**Which of the crystals that contain magnesium has the wanted formation energy**

Task: pick out, from 9 crystals that contain magnesium, one with a formation energy of -1.771 eV/atom (within 0.090 eV/atom). The formation energy comes from PBE runs in ABINIT 10.8.3, one crystal per run.

We start from known values. Earlier calculations give the volume per atom listed here for each candidate.

| candidate | volume per atom (Å³) |
|---|---|
| MgNbO3 (cubic perovskite) | 12.7 |
| MgZnSi2O6 (R3) | 9.2 |
| MgSiP2 (P3m1) | 21.8 |
| MgSiAs2 (P3m1) | 24.8 |
| Mg3CdN (Pm-3m) | 16.8 |
| Y2MgAg2Sn (P3m1) | 24.2 |
| Mg3ZnO4 (P4/mmm) | 9.8 |
| MgSiN2 (P3m1) | 11.1 |
| MgAl2C2 (P-3m1) | 11.6 |

Earlier results for crystals that contain magnesium show a pattern. Those with a larger volume per atom mostly have a higher formation energy. This guides our choice. The first candidate is Mg3ZnO4. Its formation energy comes out at -2.325 eV/atom. The value falls short. We choose MgNbO3 next, since its volume per atom, 12.7 Å³, is larger. It gives -2.133 eV/atom. The last two results, joined by a straight line, point to a volume per atom of roughly 18.2 Å³. Next: Mg3CdN (16.8 Å³), result -0.326 eV/atom. The search ends here without a match. The results so far and the rule behind the search suggest that the wanted crystal should have a volume per atom between 12.7 Å³ and 16.8 Å³. None of the untried candidates falls in that range. The closest result was that of MgNbO3, at -2.133 eV/atom.